## Finding the pressure that gives GeO2 (P6_222) a chosen minimum direct gap

We want the pressure at which GeO2 (P6_222) has a minimum direct gap of 3.27 eV, give or take 0.01 eV, and find it with PBE in CP2K. The runs are restricted to 0, 3, 6 and 9 GPa. No other settings can be used.

The search begins with a run at 6 GPa, giving 3.24 eV. Too low, then, and with one run there is no telling which direction helps. A run at 3 GPa follows and yields 3.11 eV. The last step went the wrong way, so the next run is at 9 GPa, on the other side. It gives 3.27 eV. That is close enough to the target of 3.27 eV, and the search stops after three runs.